**The band gap of crystals that contain germanium and the choice of a candidate**

Here the task is to find, among 13 crystals that contain germanium, a crystal with a band gap of 3.541 eV, within 0.100 eV. The band gap is calculated in GPAW 26.7.0 with PBEsol, candidate by candidate. All structures used here had first been relaxed with LDA. The following table gives the known mean atomic mass of every candidate.

| candidate | structure | mean atomic mass (u) |
|---|---|---|
| GaSiGeO6 | P2 | 29.6 |
| SnGeSiC | P3m1 | 57.9 |
| Ge2Sb2Se5 | Cm | 87.1 |
| Ni2SiGe | P2_1 | 54.5 |
| ZrSiGe2O8 | Cmm2 | 32.7 |
| SiGeO4 | I4_1md | 27.5 |
| Mg2SiGeN4 | Pc | 25.7 |
| GeO2 | P3_221 | 34.9 |
| Zr2Ge2SeS | P4mm | 73.1 |
| SiGeN2O | P2_1 | 28.9 |
| ZrTiGe2O6 | P4/mmm | 38.0 |
| Ni3PtGe4 | Pmc2_1 | 82.7 |
| GaInCd3GeO8 | Cm | 51.6 |

Since earlier results for crystals that contain germanium mostly pair a higher mean atomic mass with a smaller band gap, the candidates are chosen accordingly.

The search starts with Ni3PtGe4, which gives 0.000 eV. The value falls short of the target, so the search moves to a lower mean atomic mass, taking ZrTiGe2O6 (38.0 u). Its result is 1.113 eV. Too low a result calls for a lower mean atomic mass. The choice falls on Mg2SiGeN4, whose mean atomic mass is 25.7 u, and it gives 3.617 eV. The value matches 3.541 eV within the tolerance, so this is the crystal sought.